In this example, the question is at which share of Se replaced by S the band gap of B2SeC (single layer) reaches 0.830 eV, within 0.050 eV. To answer it, we run calculations with r2SCAN+rVV10 in VASP 6.6.1. These calculations start from structures that had already been relaxed with PBEsol. Keep in mind that runs can only be done at the following settings: 0, 33.3, 66.7 and 100 %.

The first calculation, at 66.7 %, gives 1.520 eV. This value is above the target, and one point alone does not show the direction to move. A second run at 33.3 % gives 1.217 eV. Since the last step helped but did not go far enough, we continue to 0 %, which yields 0.806 eV. Since this lies within the tolerance, no further runs are needed. An interpolation between the runs suggests that exactly 0.830 eV lies at about 1.9 %.

To keep track of what we did, the next table gathers each run in the order it was made.

```
share replaced (%)  band gap (eV)
66.7                        1.520
33.3                        1.217
0                           0.806
```